This search asks at which strain along [001] under uniaxial stress the volume per atom of TiZnGa2 (P4/mmm) reaches 15.510 Å³, within 0.007 Å³. PET-OMat-S calculations in UPET answer it. The data set contains runs at 0, +0.5, +1 and +1.5 % only.

The search begins at +0.5 %, which gives 15.418 Å³.

Because the value is too low and stretching a crystal usually gives it more volume, the search chooses +1.5 % next. That run returns 15.507 Å³.

With this result inside the tolerance, the search is complete.